# Searching films that contain phosphorus for a target minimum direct gap

Among 10 films that contain phosphorus, we searched for one with a minimum direct gap of 2.613 eV, within 0.070 eV, calculating the minimum direct gap with PBEsol in the unnamed plane-wave code for one candidate at a time.

Values of the mean nearest-neighbour distance from earlier calculations were available for all candidates and are given below.

```
candidate	crystal structure	film	mean nearest-neighbour distance (Å)
Ca2PN3(001)	Cmce	11.2 Å	1.874
Cs4CdAsP(11-20)	R3m	12.4 Å	3.024
Al2GaP3(11-20)	P3m1	3.9 Å	2.288
In3SbAsP(100)	Imm2	8.7 Å	2.613
GaInAsP(010)	Cm	8.1 Å	2.419
AsP(11-20)	R3m	9.1 Å	2.304
CaCuP(11-20)	P6_3/mmc	6.0 Å	2.435
Al4As3P(10-10)	–	14 Å, P at the surface	2.396
AlGa4As3P2(100)	I-4m2	7.9 Å	2.378
AlGaInP3(11-20)	P3m1	4.0 Å	2.326
```

The selection relied on a trend observed earlier for films that contain phosphorus: where the mean nearest-neighbour distance was larger, the minimum direct gap was mostly smaller. We began with Cs4CdAsP(11-20), which gave 0.585 eV. This result was too low, so a crystal with a smaller mean nearest-neighbour distance was taken next: AlGaInP3(11-20), with 2.326 Å, gave 2.079 eV. As the result was too low, Al2GaP3(11-20) followed, with a smaller mean nearest-neighbour distance of 2.288 Å. It gave 2.159 eV. Since the value fell short of the target, the next candidate was chosen with a smaller mean nearest-neighbour distance. The calculation for Ca2PN3(001) (1.874 Å) yielded 2.649 eV. The result met the target of 2.613 eV within the tolerance, and this crystal was taken as the one sought.